The biaxial strain in the (001) plane is varied for NiRuSi2 (P2_1). The aim is a density of 7.500 g/cm³, with a tolerance of 0.010 g/cm³. MACE computes each run with MACE-MPA-0. We can run the calculation at -2, -1, 0, +1 and +2 %, and at no other setting.

The first run is at 0 %. It gives 7.364 g/cm³. The value so far is too low. We know that stretching a crystal usually lowers its density. The next setting is therefore −1 %. It gives 7.434 g/cm³. A straight line through the last two runs reaches the target at about −1.9 %. The nearest available setting is −2 %. It gives 7.499 g/cm³. The target of 7.500 g/cm³ is met within the tolerance. The search stops here.